### Screening crystals that contain aluminium for a target maximum zone-centre phonon frequency without LO shift

To find a crystal among 9 crystals that contain aluminium with a maximum zone-centre phonon frequency without LO shift of 330 cm⁻¹ (within 20 cm⁻¹), candidates were calculated one after another at the PBEsol level using VASP 6.6.1.

Earlier calculations provide the mean nearest-neighbour distance for every candidate, as summarized below.

| candidate | structure | mean nearest-neighbour distance (Å) |
|---|---|---|
| LiAlS2 | R3m | 2.2281 |
| Al3Ni5 | Cmmm | 2.4275 |
| AlPb2SbO6 | P4/mmm | 2.0874 |
| Sc2AlInN4 | P4mm | 2.1272 |
| AlCuIr | half-Heusler | 2.4398 |
| TiAlPtW | P4mm | 2.6764 |
| AlPt5P | P4/mmm | 2.5218 |
| AlGaIn2Sb4 | P-42m | 2.7079 |
| TiAlN2 | I-42d | 1.9207 |

In earlier results for crystals that contain aluminium, crystals with a larger mean nearest-neighbour distance mostly had a lower maximum zone-centre phonon frequency without LO shift, which guides the selection here.

A first calculation for AlGaIn2Sb4 gives 298 cm⁻¹.

The value lies below the target, and the next candidate, TiAlPtW, has a smaller mean nearest-neighbour distance of 2.6764 Å. It yields 333 cm⁻¹.

This crystal is therefore the one that was looked for, and the search ends after two runs.